**How the biaxial strain in the (0001) plane was adjusted to set the density of Si3Ge (R3m)**

The task was to find the biaxial strain in the (0001) plane that brought the density of Si3Ge (R3m) to 3.089 g/cm³, within 0.010 g/cm³. Each run was a Tersoff calculation done in LAMMPS 22 Jul 2025. We restricted ourselves to -3, -1.5, 0, +1.5 and +3 %, because no calculations could be carried out at any other setting.

As a starting point we chose +3 %. The result was 3.015 g/cm³.

At this point the value was too low. We knew that stretching a crystal usually lowers its density, so we chose 0 % as the next setting, on the side that this pointed to. It gave 3.155 g/cm³.

From the last two points, a straight line gave about +1.4 % for the target. The nearest available setting was +1.5 %. It gave 3.085 g/cm³.

That result fell within the tolerance of the target, and we ended the search after three runs.